So here's the problem: of 9 crystals of three elements, which one has an effective electron mass of 0.41 mₑ, to within 0.03 mₑ? We'll compute the effective electron mass one candidate at a time, with TASK in VASP 6.6.1. The structures weren't relaxed again. They had been relaxed with r2SCAN+D3(BJ) before. The table below lists the band gap for every candidate, taken from earlier calculations.

```
candidate	band gap (eV)
HfTiS4 (P-3m1)	0.66
Si3GeO8 (I-42m)	5.74
Ga2SeS (Cm)	1.92
H4C8N (P-1)	1.75
AsTeI (P3m1)	1.40
In2SeS (Cm)	2.01
Al2GaTe3 (C2/m)	2.27
HfSnS4 (P-3m1)	1.95
Si3GeS8 (I-42m)	2.06
```

So for crystals of three elements, the earlier results suggest a rule: when the band gap is larger, the effective electron mass is mostly smaller. We use that to pick candidates. So we try Si3GeS8 first, and the effective electron mass is 0.58 mₑ. Too high. We go to a larger band gap and take Al2GaTe3, whose band gap is 2.27 eV. That gives 0.39 mₑ. Since the result is within the tolerance of the target value, this is the crystal we wanted.